UPET calculations with PET-MAD-S 1.6 guide the search. The target is a mean nearest-neighbour distance of 2.643 Å for La2ZnP2Te (P-6m2), within 0.001 Å. We vary the biaxial strain in the (0001) plane. The runs exist for -0.75, 0, +0.75 and +1.5 %, and for no other settings.

The first run, at -0.75 %, gives 2.631 Å. Physics points the way here: stretching a crystal usually moves its atoms apart. With the value too low, we pick +0.75 %. The result is 2.643 Å. This lies within the tolerance of the target, so the search ends.